### In-plane stress of Mn3Co2Ni7 (P2/m) as a function of biaxial strain in the (001) plane

This entry determines the biaxial strain in the (001) plane at which Mn3Co2Ni7 (P2/m) attains an in-plane stress of 6.57 GPa, within a tolerance of 0.70 GPa. The calculations use PBEsol and were run in the unnamed code. The available settings are restricted to -1.6, -0.8, +0.8 and +1.6 %, and no intermediate values can be computed.

The first run, at -0.8 %, gives -3.55 GPa. At this stage the result is too low. It is known that more stretching needs more tensile stress, and the search therefore moves to +0.8 %, where the value is 3.31 GPa. On a linear estimate from the preceding two runs, the target should be met near +1.56 %. The next run is at +1.6 %, the nearest setting available, and gives 6.32 GPa. The deviation from the target is within the tolerance, and the search ends here.